### Finding the biaxial strain in the (001) plane that gives PtSn3Se8 (C2/m) a chosen band gap

Which biaxial strain in the (001) plane gives PtSn3Se8 (C2/m) a band gap of 0.94 eV, within 0.01 eV? Calculations with HSE06@PBE, carried out in GPAW, settle this. The crystal structures were relaxed beforehand with rev-vdW-DF2. No settings other than -1, -0.5, 0, +0.5 and +1 % can be run.

The first setting tried is -0.5 %. It gives 0.85 eV.

The target lies above this value. A second run at +0.5 % is needed to see which way the value moves. It returns 0.91 eV.

The last two runs define a straight line that meets the target at roughly +1.00 %. The setting +1 % lies closest to this. It gives 0.94 eV.

This meets the target of 0.94 eV within the tolerance. Three runs were needed in total.